## A search among crystals of space group C222 that contain selenium for a crystal with a given minimum direct gap

Which of 9 crystals of space group C222 that contain selenium has a minimum direct gap of 1.16 eV, within 0.03 eV? We answer this by calculating one candidate at a time with PBE in VASP.

Previous calculations provide the volume per atom of all candidates, and we summarise them in the table that follows.

```
candidate     volume per atom (Å³)
ZnCd3PbTe4Se                  35.8
Mg3Te2Se                      28.1
MgZnCd3Te4Se                  33.2
ZnBeCd3Te4Se                  30.6
Mg6Te4SeS                     30.9
Zn6Te4SeS                     26.8
Cd6Te4SeS                     33.3
ZnCd3HgTe4Se                  33.6
Zn3SeS2                       19.2
```

The choice is guided by earlier results for crystals of space group C222 that contain selenium. In those, crystals with a larger volume per atom mostly show a smaller minimum direct gap.

We begin with MgZnCd3Te4Se. Result: 0.87 eV.

Since we are below the target, we move to a smaller volume per atom. ZnBeCd3Te4Se, at 30.6 Å³, gives 0.87 eV.

That is too low, so a crystal with a smaller volume per atom is next: Mg3Te2Se, with a volume per atom of 28.1 Å³. It gives 1.15 eV.

This crystal is therefore the one we were looking for, and the search ends after three runs.